Among 14 crystals that contain lead, the workflow seeks one with a minimum direct gap within 0.060 eV of 1.527 eV, calculating the minimum direct gap with PBEsol+U in VASP for one candidate at a time.

The volume per atom of every candidate is known from earlier calculations and is listed below.

```
candidate                  volume per atom (Å³)
HfTiPb2O6 (Pmm2)                         13.330
TiSnPb2O6 (Pm)                           13.157
TiSnPb2O6 (I4mm)                         13.023
TiSnPb2O6 (P4/mmm)                       12.900
PbTiO3 (P4mm)                            12.409
HgPbS2 (P3m1)                            29.610
TiSnPb2O6 (Fm-3m)                        12.916
MgPbS2 (P3m1)                            27.744
Ba2TiPbO6 (Fm-3m)                        14.325
PbS (P6_3/mmc)                           31.395
HfTiPb2O6 (I4mm)                         13.155
HfPbO3 (cubic perovskite)                13.786
ZnPbS2 (P3m1)                            24.857
Zn5PbS6 (P3m1)                           20.295
```

For crystals that contain lead, the minimum direct gap is mostly smaller where the volume per atom is larger, according to earlier results. The next candidate is chosen on this basis. The first candidate is TiSnPb2O6 (Fm-3m), with a minimum direct gap of 2.584 eV. This is too high, so the next candidate has a larger volume per atom: ZnPbS2, with 24.857 Å³. It gives 1.266 eV. The last two results give a linear estimate of about 22.492 Å³ for the volume per atom, so Zn5PbS6, at 20.295 Å³, is next. It gives 1.034 eV. Zn5PbS6 runs against the heuristic: its result lies further from the target. Other factors than volume per atom matter, so the search continues. Next, with a smaller volume per atom: HfPbO3 (13.786 Å³), giving 2.381 eV. To lower the result, Ba2TiPbO6 is tried, with a larger volume per atom of 14.325 Å³. It gives 1.512 eV. With this crystal the target 1.527 eV is met, and the search ends after five runs.